The question is what biaxial strain in the (001) plane brings the density of GaP (zinc blende) to 4.005 g/cm³, give or take 0.010 g/cm³. It is settled by SCAN calculations in GPAW 26.7.0. No setting other than 0, +1.2, +2.4 and +3.6 % can be run.

The search begins at 0 %, which gives 4.075 g/cm³. +1.2 % is tried next because the value so far is too high and stretching a crystal usually lowers its density. The result is 4.026 g/cm³. Right direction, too short a step. At +2.4 %, further on, the value is 3.977 g/cm³. No setting meets the tolerance. The target of 4.005 g/cm³ lies between the results for +1.2 % and +2.4 %, which are neighbouring settings, but neither is close enough. The nearer is +1.2 %, at 4.026 g/cm³. A straight line between the two results reaches 4.005 g/cm³ at about +1.7 %.